At which pressure does the lattice parameter a of InCuH2O2 (P-4m2) come to 4.6845 Å, within 0.0050 Å? Calculations with PET-MAD-S 1.6, performed in UPET 0.3.1, are used to answer this. Only the following settings can be evaluated: 0, 2, 4, 6 and 8 GPa.

A first calculation at 0 GPa yields 4.7595 Å. With the result too high, the next setting is chosen on the side indicated by physics: pressure usually shortens the lattice parameters. The run at 2 GPa returns 4.7276 Å. From a straight line through the previous two points, the target should be reached at roughly 4.7 GPa. The next run, at 4 GPa, gives 4.6982 Å. The last step went in the right direction but not far enough. The next run, at 6 GPa, gives 4.6711 Å. The target of 4.6845 Å lies between the results for the neighbouring settings 4 GPa and 6 GPa, but neither result is within the tolerance. The closest is 6 GPa, with 4.6711 Å. A straight line between the two results reaches the target at about 5.0 GPa.